Screening crystals that contain lead by minimum direct gap

Among 11 crystals that contain lead, the aim was a minimum direct gap of 1.0 eV to within 0.1 eV. Each candidate was calculated in turn with PBEsol in GPAW. All structures had first been relaxed with r2SCAN. For guidance, the mean atomic mass was already available for every candidate, as listed.

```
candidate             structure  mean atomic mass (u)
Ba2SrHf4PbO12            I4/mmm                 73.77
Pb6Te2SeS3                 C2/m                139.46
SnPbO3         cubic perovskite                 74.78
Pb5Se3S2                   C2/m                133.70
PbCl2                      Pnma                 92.70
RbPbBr3                    Pnma                106.48
MgPb4Se2S3                   Cm                110.72
Nb2SnPb3O9                   Pm                 71.34
ZrTiPb2O6                   R3m                 64.95
ZrSnPb2O6                 Fm-3m                 72.03
CdPbTe2                    P3m1                143.70
```

In earlier results for crystals that contain lead, the minimum direct gap was mostly smaller when the mean atomic mass was higher. The candidates were chosen with this in mind. First, PbCl2 was calculated and gave 3.8 eV. Since the result was too high, we chose Pb6Te2SeS3, with a higher mean atomic mass of 139.46 u. It gave 0.4 eV. A linear estimate from the last two results gave a mean atomic mass of about 131.21 u. The closest remaining candidate was Pb5Se3S2 (133.70 u), which gave 0.3 eV. Against the rule, the result for Pb5Se3S2 was further from the target. Factors other than the mean atomic mass played a part, and the search went on. Since the result was too low, we chose MgPb4Se2S3, with a lower mean atomic mass of 110.72 u. It gave 1.0 eV. This was the crystal the search had been looking for, found after four runs.